The aim is to find the biaxial strain in the (0001) plane at which the mean nearest-neighbour distance of Zn2Cd2HgS5 (R3m) equals 2.455 Å to within 0.001 Å. Calculations were performed with CHGNet 0.3.0 in the chgnet package. Within this data set, the setting takes the values 0, +1, +2 and +3 % only.

Starting at 0 %, the calculation gives 2.442 Å.

Because stretching a crystal usually moves its atoms apart and the present value is too low, setting +2 % was taken next. It gave 2.449 Å.

The last two results, connected by a straight line, meet the target at about +3.7 %. At +3 %, the closest available setting, the result is 2.455 Å.

This is within the tolerance, and the search ends after three runs.